Using LDA in CP2K 2026.2, we will search for the biaxial strain in the (001) plane at which the density of GaP (zinc blende) comes to 4.15 g/cm³, allowing a deviation of 0.01 g/cm³. In this tutorial, the only settings we can run are -1, 0, +1 and +2 %.

The first calculation, at 0 %, gives 4.24 g/cm³. So far the value is too high. Since stretching a crystal usually lowers its density, the next setting should lie on the side this points to, so we try +1 %. It gives 4.20 g/cm³.

A straight line through the last two runs reaches the target at about +2.2 %. The nearest available setting is +2 %, which gives 4.15 g/cm³. We are now within the tolerance, which ends the search after three runs.